The question is which of 12 sheets that contain bromine has an ionisation energy of 6.951 eV, within 0.070 eV. The ionisation energy is calculated with PBE+D3(BJ) in GPAW 26.7.0, one candidate at a time. The table below lists the candidates together with their band gap, taken from earlier calculations.

| candidate | form | band gap (eV) |
|---|---|---|
| BiSbBr6 | 2 layers | 2.44 |
| LiCuBr2 | 2 layers | 2.12 |
| ZnCdBr4 | 2 layers | 3.11 |
| CaCdBr4 | single layer | 3.39 |
| Re3Te2Se2Br | 2 layers | 0.71 |
| SbBrO | 2 layers | 1.61 |
| Mg2BrCl3 | single layer | 5.62 |
| Bi4BrCl3O4 | single layer | 2.64 |
| CdHgBr4 | 2 layers | 2.14 |
| HfBrN | 2 layers | 2.12 |
| SbBr3 | 4 layers | 2.25 |
| InBr3 | single layer | 2.93 |

The choice was guided by earlier results for sheets that contain bromine, in which a larger band gap usually accompanied a higher ionisation energy.

The initial candidate, Re3Te2Se2Br, has a calculated ionisation energy of 5.737 eV. Too low a value calls for a larger band gap, so Bi4BrCl3O4, with 2.64 eV, follows and gives 7.351 eV. Drawing a straight line through the last two points suggests a band gap of roughly 2.16 eV, and CdHgBr4, at 2.14 eV, is the closest candidate left. Its value is 6.965 eV. This crystal is therefore the one that was sought, and the search ended there.